The question is which of 9 crystals of space group C2/m has a bulk modulus of 84.3 GPa, within 7.0 GPa. The bulk modulus is calculated for one candidate at a time with PET-OMAD-S in UPET. Earlier calculations give the mean nearest-neighbour distance of each candidate. The table lists these values.

<table>
<tr><th>candidate</th><th>mean nearest-neighbour distance (Å)</th></tr>
<tr><td>Sc3In2N5</td><td>2.23</td></tr>
<tr><td>Hf4CN3</td><td>2.25</td></tr>
<tr><td>Sc4Al3N7</td><td>2.10</td></tr>
<tr><td>Y2Sc2GaN5</td><td>2.19</td></tr>
<tr><td>Si5Ge</td><td>2.35</td></tr>
<tr><td>HfW2SnS8</td><td>2.43</td></tr>
<tr><td>Y2Al2SiGe</td><td>2.74</td></tr>
<tr><td>Hf3Ti2MoN6</td><td>2.15</td></tr>
<tr><td>Zr3CN2</td><td>2.28</td></tr>
</table>

Among crystals of space group C2/m, a larger mean nearest-neighbour distance mostly goes with a lower bulk modulus. This rule comes from earlier results. It is used to pick the next candidate.

1. Candidate one is HfW2SnS8. The calculated value is 38.4 GPa.
2. The value is too low. The search moves to a smaller mean nearest-neighbour distance. For Si5Ge, with 2.35 Å, the result is 84.0 GPa.

With 84.0 GPa, Si5Ge lies within the tolerance. The search is complete after two runs.